Finding the biaxial strain in the (0001) plane for a target maximum atomic spin moment in FeCo (WC type)

This search concerns FeCo (WC type) and its maximum atomic spin moment. The target is 2.15 μB, with a tolerance of 0.01 μB. The setting to vary is the biaxial strain in the (0001) plane, and the runs use WC in GPAW. The structures used here were not relaxed with the same method. Their relaxation had been done with PBE. Runs can be carried out at -1.5, -1, -0.5 and 0 % and at no other settings.

We begin with a run at 0 %. This gives 2.31 μB. With the starting setting at the edge of what is available and its result above the target, the search can only proceed in one direction. It moves to −0.5 %, where the calculation returns 2.26 μB. A linear estimate from the last two runs puts the target near −1.60 %. The closest setting that can be used is −1.5 %. The run there gives 2.15 μB. This value is close enough to 2.15 μB. The search ends after three runs.

All runs from this section appear in the table below. They are given in the order in which they were made.

\begin{tabular}{lr}
\hline
strain (\%) & max. spin moment of an atom (μB) \\
\hline
0 & 2.31 \\
-0.5 & 2.26 \\
-1.5 & 2.15 \\
\hline
\end{tabular}